### Finding the pressure at which TiSe2 (CdI2 type) reaches a target mean nearest-neighbour distance

The mean nearest-neighbour distance of TiSe2 (CdI2 type) depends on the pressure. Runs with LDA in CP2K are used to find where it comes to 2.516 Å, within 0.001 Å. Runs can only be done at 0, 0.5, 1, 1.5 and 2 GPa. Nothing in between is available.

A first run at 1 GPa gives a value of 2.510 Å.

So far the result is too low. It is known that pressure usually brings the atoms closer together. This points to 0 GPa as the next setting, and it gives 2.516 Å. This meets the tolerance, which ends the search after two runs.